Selecting a crystal with a set density of states near the Fermi level from crystals that contain barium

Task: find which of 8 crystals that contain barium has a density of states near the Fermi level of 0.748 states/eV per atom, within 0.020 states/eV per atom. The density of states near the Fermi level is calculated for one candidate at a time with PBE in VASP. Each candidate is listed with its known mean atomic mass:

| candidate | mean atomic mass (u) |
|---|---|
| BaHg (CsCl type) | 169 |
| BaZn2Si2 (Imm2) | 65 |
| BaMnPb2 (I4/mmm) | 152 |
| BaNi2GeSn (I4mm) | 89 |
| Ba3Cu3SiGe2 (R32) | 86 |
| Ba2TaSnO6 (P4/mmm) | 67 |
| BaYFeCuO5 (P4mm) | 47 |
| Ba4TlCdSn2 (R-3m) | 138 |

The choice is guided by earlier results for crystals that contain barium: a higher mean atomic mass there mostly comes with a higher density of states near the Fermi level. Run 1: Ba3Cu3SiGe2, giving 0.690 states/eV per atom. The result lies below the target, so the search moves to a higher mean atomic mass. BaNi2GeSn, at 89 u, gives 0.673 states/eV per atom. For BaNi2GeSn, the result moved the wrong way despite its mean atomic mass, so the rule of thumb is not exact. The search goes on. To raise the result, Ba4TlCdSn2 is tried, with a higher mean atomic mass of 138 u. It gives 0.734 states/eV per atom. This crystal is the one sought, and the search ends.